# Biaxial strain in the (001) plane needed for a target volume per atom in CdTe (zinc blende)

Goal: find the biaxial strain in the (001) plane at which CdTe (zinc blende) has a volume per atom of 33.9 Å³, within 0.1 Å³. We use PET-OMAD-S calculations in UPET 0.3.1. The data set covers -1.5, -0.75, 0, +0.75 and +1.5 % and no other settings.

We start at 0 %. This gives 34.3 Å³. The current value is too high. The next setting is −1.5 %, because stretching a crystal usually gives it more volume. The result is 33.9 Å³. This is within the tolerance. The search ends here.